# Crystals of three elements screened by bulk modulus

The question was which of 9 crystals of three elements had a bulk modulus of 188 GPa, within 5 GPa. It was answered by MACE-MPA-0+D3(BJ) calculations in MACE, one candidate after another. Earlier calculations had already given the formation energy for every candidate, as shown in the following table.

```
candidate         formation energy (eV/atom)
Ga2TeSe (P-3m1)                      -0.4388
Ca3MgSi2 (Pn-3m)                     -0.3515
HfGeO4 (Pc)                          -2.8047
AlIn7O12 (P1)                        -1.9329
K4IrO4 (I4/m)                        -1.4149
MgHfO3 (R32)                         -3.3972
Zn5TeC2 (P-62m)                       0.4491
Mg2AsCl (P3m1)                       -1.0935
NbCuO3 (R-3)                         -1.9096
```

In earlier results for crystals of three elements, those with a higher formation energy mostly had a lower bulk modulus, and this trend guided the search.

The first calculation, for NbCuO3, gave a bulk modulus of 129 GPa. The value fell short of the target, so the search moved to a lower formation energy, taking HfGeO4 (-2.8047 eV/atom). It gave 191 GPa. With this, the crystal matching 188 GPa had been found, after two runs.